For GaP (zinc blende), which pressure gives a Young's modulus of 138.67 GPa? A result within 0.60 GPa counts. We find out with PBEsol in Quantum ESPRESSO. Pick from 0, 2, 4 and 8 GPa. Those are the only settings we can run.

We start at 0 GPa. The result is 131.72 GPa. The first run sat at one end of the settings, and the value was too low. There is nowhere to go but the other way. So the next run uses 2 GPa, which gives 135.71 GPa. A straight line through the last two runs reaches the target at about 3.5 GPa. The nearest available setting is 4 GPa. It gives 138.55 GPa. Good, that is within the tolerance. No more runs are needed.